I want to find the pressure at which HfNb2N3 (P2/m) has a mean nearest-neighbour distance of 2.192 Å, within 0.001 Å. For this I use WC in SIESTA 5.4.2. I can only run the calculation at 0, 5, 10 and 15 GPa, so I will restrict the search to these settings.

My first calculation is at 0 GPa. It gives 2.202 Å. So far the result is too high, and I know that pressure usually brings the atoms closer together. That points me to 5 GPa. It gives 2.192 Å. This is near enough to 2.192 Å, and the search is finished.